The question is which pressure brings the lattice parameter a of NbSiC2 (P6_3mc) to 3.1661 Å, within 0.0030 Å. Runs with r2SCAN in the unnamed code are used to find it. Runs could be carried out at 0, 4, 8, 12 and 16 GPa and at no other setting.

A first calculation is made at 16 GPa. It yields 3.1521 Å. The value obtained so far was too low. It is known that pressure usually shortens the lattice parameters. The next run therefore used 8 GPa, on the side this points to. It gave 3.1839 Å. A straight line through the last two runs reaches the target at about 12.5 GPa. The nearest available setting is 12 GPa, which gives 3.1674 Å. The target was 3.1661 Å, and this result lies within the tolerance. The search therefore ends.

For reference, the following table gathers the runs in their original order.

| pressure (GPa) | a (Å) |
|---|---|
| 16 | 3.1521 |
| 8 | 3.1839 |
| 12 | 3.1674 |